Out of 15 crystals of space group I4/mmm, one with a density of 7.7 g/cm³ is wanted, within 0.3 g/cm³. The density of each candidate is calculated separately, with vdW-DF-C09 in SIESTA.

Below is a table of the candidates and their known mean atomic mass.

| candidate | mean atomic mass (u) |
|---|---|
| Cu2PdH2 | 47.1 |
| K2AgF4 | 37.4 |
| Ba2CuSb2O6 | 61.6 |
| PdPb2 | 173.6 |
| Sr2SnO4 | 51.1 |
| Sr2Fe2S2OF2 | 45.0 |
| LaNi2Ge2 | 80.3 |
| W2S5O | 68.0 |
| Ba2Fe2S2OF2 | 56.1 |
| BaNi2P2 | 63.3 |
| TaAl3 | 65.5 |
| MgCu2 | 50.5 |
| Pt2Si | 139.4 |
| CdSn4S5 | 74.8 |
| Ca2Fe2S2OF2 | 34.4 |

Since earlier results for crystals of space group I4/mmm mostly pair a higher mean atomic mass with a higher density, the mean atomic mass of each candidate serves as a guide to its density.

We start with CdSn4S5, which gives 5.2 g/cm³. Since the value is too low, the next choice is LaNi2Ge2, with a higher mean atomic mass of 80.3 u. The result is 7.8 g/cm³. This is the crystal the search was looking for.